# Finding the biaxial strain in the (001) plane that gives CdTe (zinc blende) a chosen mean nearest-neighbour distance

We want to find the biaxial strain in the (001) plane at which CdTe (zinc blende) has a mean nearest-neighbour distance of 2.836 Å, give or take 0.001 Å. To do so, we run calculations with PBE+D3(BJ) in CP2K. The calculations can only be carried out at a fixed set of settings, namely -2.4, -1.2, 0, +1.2 and +2.4 %.

At 0 %, the starting point, the result is 2.829 Å. It is known that stretching a crystal usually moves its atoms apart. Because the result obtained so far is too low, the next run uses +1.2 %, and it yields 2.836 Å. With this, the target of 2.836 Å is met within the tolerance, and no further runs are needed.